Using PBE in VASP, we look for the strain along the line at right angles to a shortest lattice vector under uniaxial stress that brings the mean nearest-neighbour distance of HgSnTeSe (single layer) to 2.898 Å, allowing a tolerance of 0.001 Å. No settings other than -1.5, -0.75, 0, +0.75 and +1.5 % were considered in the runs.

At 0 %, the initial run returns 2.905 Å. The value is too high, but with only one point the direction is unclear. A run at +1.5 % gives 2.893 Å.

The last two runs, joined by a straight line, point to roughly +0.87 %. At +0.75 %, the closest setting available, the value is 2.898 Å. That result is close enough to the target, so no further runs are needed. In total the search took three runs.